# Exercise: searching crystals that contain lithium for a wanted transverse speed of sound

Exercise: which of 8 crystals that contain lithium has a transverse speed of sound of 2.9 km/s, within 0.1 km/s? The transverse speed of sound is calculated with PBE in CP2K 2026.2, one candidate at a time. We start from the mean atomic mass, which is known for all candidates:

```
candidate,structure,mean atomic mass (u)
LiZnAs,half-Heusler,49
LiRePb2O6,Fm-3m,70
LiPd,CsCl type,57
LiSrH3,cubic perovskite,20
Li2InPb,P4/mmm,84
LiGaS2,R3m,35
SrLi3GaTe4,P-43m,77
LiAlAg2,Heusler,62
```

What do earlier results tell us? For crystals that contain lithium, the transverse speed of sound is mostly lower when the mean atomic mass is higher. We pick candidates with this in mind.

The first candidate is LiSrH3. Its transverse speed of sound comes out as 4.0 km/s. The value is above the target. The next candidate should have a higher mean atomic mass. We take LiZnAs, whose mean atomic mass is 49 u. The result is 2.9 km/s. This crystal is the one we were looking for.